## Targeting a prescribed band gap of SiGe5N8 (I-4) via the shear strain between [100] and [001]

The target is a band gap of 2.59 eV ± 0.02 eV for SiGe5N8 (I-4). The shear strain between [100] and [001] is varied and each setting is evaluated with r2SCAN in the unnamed code. Calculations are available only at the following settings: 0, +2.25, +4.5 and +6.75 %.

At 0 %, the initial calculation yields 2.79 eV. An extreme setting was tried first. Its result was too high, which leaves only the settings on one side of it. Of these, +4.5 % is run next and gives 2.58 eV. This lies within the tolerance, and the search ends. The interpolated setting for exactly 2.59 eV is about +4.29 %.